For Zr3HfS8 (P-4m2), a mean nearest-neighbour distance of 2.5331 Å is targeted, with a tolerance of 0.0005 Å. The pressure is varied, and each setting is calculated with GFN1-xTB in tblite. Runs could be carried out at 0, 1.5, 3 and 6 GPa and at no other setting.

At 0 GPa, the result is 2.5346 Å.

The last result was too high. The correction follows from the fact that pressure usually brings the atoms closer together. The next run was made at 1.5 GPa. This gave 2.5332 Å. With 2.5332 Å at 1.5 GPa, the target is reached. This took two runs.